Finding a crystal with a chosen band gap among films that contain antimony

The task is to find a crystal among 12 films that contain antimony whose band gap is 0.353 eV. A deviation of 0.060 eV is allowed. We calculate one candidate after another with PBE in VASP 6.6.1. The mean nearest-neighbour distance of each candidate was calculated earlier. The next table gives these values.

| candidate | crystal structure | film | mean nearest-neighbour distance (Å) |
|---|---|---|---|
| Li3Zn2SbO6(010) | C2/m | 9.2 Å | 2.0170 |
| MnSb4(110) | – | 8 Å, Sb at the surface | 2.6979 |
| Cr3Sb2As(10-10) | – | 10 Å, As at the surface | 2.6555 |
| Al2Ga3Sb5(11-20) | R3m | 8.8 Å | 2.6827 |
| Al2InSb2As(11-20) | P3m1 | 4.4 Å | 2.5827 |
| In3SbP2(110) | – | 13 Å, Sb at the surface | 2.5915 |
| GaIn2Sb2P(010) | Imm2 | 13.3 Å | 2.6127 |
| In2Ni2CuSb2(001) | – | 10 Å, Cu at the surface | 2.6115 |
| NaSbSeS(11-20) | R3m | 6.1 Å | 2.5950 |
| In5SbAsP3(11-20) | R3m | 8.7 Å | 2.6099 |
| GaSb(110) | zinc blende | 17.6 Å | 2.6822 |
| SrZrGaSb(010) | Amm2 | 6.3 Å | 2.8140 |

The choice is guided by earlier results for films that contain antimony. In those, the mean nearest-neighbour distance and the band gap mostly move in opposite directions. A larger mean nearest-neighbour distance therefore points to a smaller band gap. The first calculation is for Cr3Sb2As(10-10). It gives 0.000 eV. The last result is too low. We therefore try Al2InSb2As(11-20), whose mean nearest-neighbour distance of 2.5827 Å is smaller. This gives 1.485 eV. A linear estimate from the last two results points to a mean nearest-neighbour distance near 2.6382 Å. The closest remaining candidate is GaIn2Sb2P(010) (2.6127 Å). The result is 0.000 eV. The result is below the target. The next candidate should have a smaller mean nearest-neighbour distance. We take In3SbP2(110), whose mean nearest-neighbour distance is 2.5915 Å. It gives 0.376 eV. The value agrees with 0.353 eV within the tolerance. So this crystal is the one we wanted.